Here we search for the pressure that brings the mean nearest-neighbour distance of NiSbS3 (C2/m) to 2.361 Å, to within 0.001 Å. Each trial is a calculation with rVV10 in the unnamed code. Only 0, 1.5, 3 and 4.5 GPa are available as settings for the runs, and any answer must be chosen from among them.

Our first calculation, at 0 GPa, yields 2.389 Å. Since the result so far is too high and since pressure usually brings the atoms closer together, the sensible next step is 3 GPa. Running it gives 2.369 Å. The last two runs define a straight line that crosses the target at around 4.2 GPa. At 4.5 GPa, the closest setting to that, the result is 2.360 Å. The result lies within the tolerance, which means the search is finished. Reaching 2.361 Å took three runs.